This search targets a minimum optical phonon frequency of 141.90 cm⁻¹ (within 3.00 cm⁻¹) among 12 crystals of space group Pbcn. I calculate candidates one by one with PBE in VASP.

For each candidate, earlier calculations provide the volume per atom, which I list below.

| candidate | volume per atom (Å³) |
|---|---|
| In2O3 | 12.9 |
| MgH2 | 10.0 |
| SiO2 | 7.9 |
| GeO2 | 9.5 |
| SnO2 | 12.4 |
| Y2O3 | 14.3 |
| ZnF2 | 12.0 |
| CdF2 | 15.7 |
| TiO2 | 10.5 |
| ZrO2 | 12.7 |
| MgF2 | 11.1 |
| Ga2O3 | 9.8 |

Earlier results for crystals of space group Pbcn show that those with a larger volume per atom mostly have a lower minimum optical phonon frequency. I use this trend to guide the choice of the next candidate. I start with MgH2, whose minimum optical phonon frequency comes out as 177.91 cm⁻¹. The result exceeds the target. I therefore choose MgF2, whose volume per atom is larger at 11.1 Å³, and obtain 142.62 cm⁻¹. I therefore take this crystal as the one I was looking for, since its result meets the target within the tolerance. In total I made two runs.